The aim is to find the strain along [001] under uniaxial stress at which GeB12C2 (Cm) has a volume per atom of 8.00 Å³, to within 0.01 Å³. I use PBEsol in GPAW 26.7.0. The settings I can compute are limited to -2.4, -1.2, 0, +1.2 and +2.4 %.

The first run, at 0 %, gives 8.02 Å³. Result so far: too high. It is known that stretching a crystal usually gives it more volume, which points to −2.4 %. That run gives 7.92 Å³.

Runs at −2.4 % and 0 % enclose the target, so I go to −1.2 %. It gives 7.97 Å³. I found no setting that works. The target of 8.00 Å³ lies between the results for −1.2 % and 0 %, which are neighbours in the list, yet both miss the tolerance. Closest: 0 %, with 8.02 Å³. Linear interpolation puts the target near −0.5 %.

The table below lists every run described above, in the order I made them.

| strain (%) | volume per atom (Å³) |
|---|---|
| 0 | 8.02 |
| −2.4 | 7.92 |
| −1.2 | 7.97 |